## Setting the mean nearest-neighbour distance of FeNi (P4/mmm) by adjusting the strain along [110] under uniaxial stress

The mean nearest-neighbour distance of FeNi (P4/mmm) should come to 2.4983 Å, within 0.0005 Å. Runs with CHGNet 0.3.0 in the chgnet package search for the strain along [110] under uniaxial stress that gives it. Settings are limited to 0, +0.75, +1.5 and +2.25 %.

A first run at +2.25 % yields 2.4993 Å. Because stretching a crystal usually moves its atoms apart, a value that is too high points to +0.75 % as the next setting. It gives 2.4933 Å. Since the results at +0.75 % and +2.25 % bracket the target, +1.5 % is tried next and gives 2.4969 Å. The search ends without a match. Of +1.5 % and +2.25 %, whose results enclose the target 2.4983 Å, +2.25 % is closer with 2.4993 Å, but still outside tolerance. A linear estimate places the target at about +1.94 %.